Calculations with r2SCAN, run in GPAW, were set up to find the biaxial strain in the (001) plane at which the band gap of HfTiO4 (Pmmm) reached 2.20 eV, give or take 0.01 eV. Only a fixed set of settings was available for the simulations: -2, -1, 0, +1 and +2 %.

The first run, at -1 %, gave 2.32 eV. The value was above the target, but one run gave no direction, so the next was made at 0 %, giving 2.28 eV. Fitting a straight line to the last two runs gave an estimate of about +2.0 %. The closest available setting was +2 %, and it yielded 2.20 eV. With that, the target of 2.20 eV was met, and the search stopped.